Problem: 13 crystals of space group C2 are candidates for a longitudinal speed of sound of 4.45 km/s, within 0.20 km/s. We calculate them one by one with MACE-MPA-0 in MACE 0.3.16.

The table below lists the mean atomic mass of each candidate, known in advance.

```
candidate     mean atomic mass (u)
Mg2SiSnAs4                   61.89
K6TaNbSe16                   73.83
La2TaNbO8                    56.64
Al2Ag2SO3                    43.72
Zr2GeO6                      39.01
Mo3Si4Ge2                    60.61
YAlSi2O7                     25.82
Mg2ZnCdW4O16                 50.74
Cu2GePbSe2S2                 78.62
ZrTiGe4O12                   34.53
LaScSi2O7                    32.00
AuPdSn6Bi2                  143.36
Li4AlGa3O8                   24.49
```

For crystals of space group C2, earlier results show that those with a higher mean atomic mass mostly have a lower longitudinal speed of sound, so the choice follows mean atomic mass.

1. We start with La2TaNbO8: 5.08 km/s.
2. This is too high, so a crystal with a higher mean atomic mass comes next: Mg2SiSnAs4, with a mean atomic mass of 61.89 u. It gives 4.75 km/s.
3. To bring the value down, we choose a higher mean atomic mass. K6TaNbSe16 has 73.83 u and gives 2.43 km/s.

Solution. To reach 4.45 km/s, the wanted crystal would need a mean atomic mass between 61.89 u and 73.83 u, as follows from the results and the search rule. No untried candidate falls in this interval, and the search closes here. The closest value obtained was 4.75 km/s, for Mg2SiSnAs4.